# Finding the biaxial strain in the (0001) plane that gives Si5SnC6 (P3m1) the wanted mean nearest-neighbour distance

Which biaxial strain in the (0001) plane gives Si5SnC6 (P3m1) a mean nearest-neighbour distance of 1.9049 Å, within 0.0005 Å? Calculations with PBE in GPAW 26.7.0 will tell us. The runs available to us cover -2.4, -1.6, -0.8 and 0 %, and nothing in between.

At -2.4 %, the first calculation comes out at 1.9010 Å. We are too low at this point. The physics helps here: stretching a crystal usually moves its atoms apart. So we move to -1.6 %, and that gives 1.9046 Å. Here the result is inside the tolerance, and the search is done after two runs.